Our question is this: which shear strain between [100] and [010] brings the mean nearest-neighbour distance of Ta2NbV2C5 (Cm) to 2.114 Å, to within 0.001 Å? To find out, we run calculations with PBE in GPAW. Only the settings 0, +1.2, +2.4 and +3.6 % can be used for the runs, so we have to pick from this list.

We start at +1.2 % and get 2.119 Å. The result is too high, but a single run does not show which way to move. A second run at 0 % gives 2.124 Å. Following a straight line through the last two runs, the target should be at about +2.4 %. So we try +2.4 %, the nearest available setting, and get 2.114 Å. That is close enough to the target of 2.114 Å, so the search stops here after three runs.